**Screening crystals that contain sulfur for a target band gap**

Among 12 crystals that contain sulfur, the aim is a band gap of 2.67 eV within 0.09 eV. Candidates are calculated one after another with HSE06 in Quantum ESPRESSO. Geometries come from an earlier relaxation with r2SCAN. The following table lists the known mean atomic mass of every candidate.

```json
[
  {"candidate": "CuCSN", "structure": "P6_3mc", "mean atomic mass (u)": 30.4},
  {"candidate": "CaWS4", "structure": "I4_1/a", "mean atomic mass (u)": 58.7},
  {"candidate": "CaZnHgS3", "structure": "P3m1", "mean atomic mass (u)": 67.0},
  {"candidate": "Ba2HfS4", "structure": "I4/mmm", "mean atomic mass (u)": 83.1},
  {"candidate": "HgS", "structure": "wurtzite", "mean atomic mass (u)": 116.3},
  {"candidate": "MgCd5S6", "structure": "P31m", "mean atomic mass (u)": 64.9},
  {"candidate": "TaCuS3", "structure": "Pnma", "mean atomic mass (u)": 68.1},
  {"candidate": "CaAu2SiS4", "structure": "I222", "mean atomic mass (u)": 73.8},
  {"candidate": "MgZnHgS3", "structure": "P3m1", "mean atomic mass (u)": 64.4},
  {"candidate": "Ca2AlAgS4", "structure": "I-42m", "mean atomic mass (u)": 42.9},
  {"candidate": "K5PS4Cl2", "structure": "Amm2", "mean atomic mass (u)": 35.5},
  {"candidate": "Ca2Ag3AuSi2S8", "structure": "P2", "mean atomic mass (u)": 57.1}
]
```

Earlier results for crystals that contain sulfur show that those with a higher mean atomic mass mostly have a smaller band gap. This guides the choice of candidates.

Starting with CuCSN, the calculation gives 3.24 eV. Since the result is too high, the next candidate has a higher mean atomic mass. Ca2AlAgS4, with 42.9 u, gives 3.00 eV. Linear estimate from the last two results: a mean atomic mass of about 60.1 u. Nearest among those left is CaWS4 with 58.7 u. Its result is 1.67 eV. The last two results, joined by a straight line, point to a mean atomic mass of about 46.8 u. Taking Ca2Ag3AuSi2S8 (57.1 u), the closest remaining, gives 2.03 eV. No untried candidate has a mean atomic mass between 42.9 u and 57.1 u, which is where the results and the search rule place the wanted crystal. The search therefore stops here. Of the crystals computed, Ca2AlAgS4 came closest, with 3.00 eV.